Candidates from a set of 12 crystals that contain caesium are calculated in turn, with MACE-MPA-0+D3(BJ) in MACE, until one has a Young's modulus within 1 GPa of 27 GPa. For each candidate, the formation energy is already available from previous calculations.

<table>
<tr><th>candidate</th><th>structure</th><th>formation energy (eV/atom)</th></tr>
<tr><td>CsAgO</td><td>Cmcm</td><td>-0.8195</td></tr>
<tr><td>CsRbPb2Cl6</td><td>P4/mmm</td><td>-1.6919</td></tr>
<tr><td>Cs2Pb2Br3Cl3</td><td>Fmmm</td><td>-1.6391</td></tr>
<tr><td>Cs2Pb2Br5Cl</td><td>I4/mmm</td><td>-1.5830</td></tr>
<tr><td>Cs3AgO</td><td>P6_3/mmc</td><td>-0.6751</td></tr>
<tr><td>CsRbAs2O4</td><td>Pmc2_1</td><td>-1.6846</td></tr>
<tr><td>CsRbO2</td><td>Pmmm</td><td>-1.2301</td></tr>
<tr><td>Cs2BiSbO4</td><td>C2</td><td>-1.6275</td></tr>
<tr><td>Cs2Pt3Se2S2</td><td>Fmm2</td><td>-0.7234</td></tr>
<tr><td>CsRbPb2Br6</td><td>P4/mmm</td><td>-1.5205</td></tr>
<tr><td>Cs2BaPbCl6</td><td>P4/mmm</td><td>-2.0883</td></tr>
<tr><td>Cs2Pb2BrCl5</td><td>I4/mmm</td><td>-1.6959</td></tr>
</table>

Among crystals that contain caesium, a higher formation energy has mostly gone with a lower Young's modulus in earlier results. The choice of candidates follows this. Cs2Pt3Se2S2 is calculated first and gives a Young's modulus of 18 GPa. The result falls short of the target. The next candidate should have a lower formation energy, and Cs2Pb2BrCl5, at -1.6959 eV/atom, is chosen. It yields 27 GPa. The search is complete. This crystal is the one that was looked for.